I wanted to find the biaxial strain in the (0001) plane at which the volume per atom of AuSn (NiAs type) reaches 23.4 Å³, within 0.1 Å³, using r2SCAN calculations in GPAW. Calculations can be carried out at -2, -1, 0, +1 and +2 % and at no other setting.

I began with a run at -1 %, which gave 22.7 Å³. The value so far is too low. Since stretching a crystal usually gives it more volume, I moved to 0 %, which gave 23.0 Å³.

A straight line through the last two runs reaches the target at about +1.3 %. The nearest available setting is +1 %, which gave 23.4 Å³. The result lies within the tolerance of the target, so no further runs are needed.

I summarize the runs in the table that follows, keeping the order in which they were run.

```
strain (%)  volume per atom (Å³)
-1                          22.7
0                           23.0
1                           23.4
```